## Finding the strain along [001] under uniaxial stress that gives ZnSn3O4 (I4mm) a chosen uniaxial stress

The aim is to find the strain along [001] under uniaxial stress at which ZnSn3O4 (I4mm) has a uniaxial stress of −0.752 GPa, to within 0.070 GPa. Each trial setting is calculated with PBE+D3(BJ) using ABINIT. Runs are available at -2, -1, +1 and +2 % and at no other settings.

A first calculation at −1 % returns −0.351 GPa. The value obtained so far is too high. Since more stretching needs more tensile stress, the next run uses −2 %, which gives −0.722 GPa. With this result inside the tolerance, we stop after two runs.